# Finding the biaxial strain in the (001) plane at which Y3GeN3O2 (Fmm2) reaches a target volume per atom

The question here is at which biaxial strain in the (001) plane the volume per atom of Y3GeN3O2 (Fmm2) reaches 13.230 Å³, within 0.010 Å³. Calculations with CHGNet 0.3.0 in the chgnet package are used to answer it. Within this work, runs are possible at -0.75, 0, +0.75 and +1.5 % and at no other settings.

A first run is made at 0 % and gives 13.154 Å³. It is known that stretching a crystal usually gives it more volume. With the present value too low, the next run therefore uses +1.5 %, which yields 13.330 Å³. According to a linear estimate from the last two runs, the target lies near +0.65 %. The closest available setting, +0.75 %, gives 13.235 Å³. Since this result is close enough to the target of 13.230 Å³, the search ends.